We want the share of Ga replaced by Al at which Ga6As3P2N (Cm) has a density of 4.38 g/cm³, within 0.20 g/cm³. The calculations for this are done with PET-MAD-S 1.6 in UPET 0.3.1. For this question, the runs are limited to 0, 16.7, 66.7, 83.3 and 100 %. Other settings cannot be computed here.

The calculation at 16.7 % comes first and gives 4.78 g/cm³. We are above the target, and one run is not enough to know the direction. So the next run is at 83.3 %, and it gives 3.53 g/cm³.

Since the results at 16.7 % and 83.3 % are on either side of the target, we pick 66.7 %, between the two. This gives 3.84 g/cm³. The settings 16.7 % and 66.7 % are neighbours, and the target of 4.38 g/cm³ lies between their results, but neither result is within the tolerance. The closest is 16.7 %, with 4.78 g/cm³. A straight line between the two results reaches the target at about 38 %.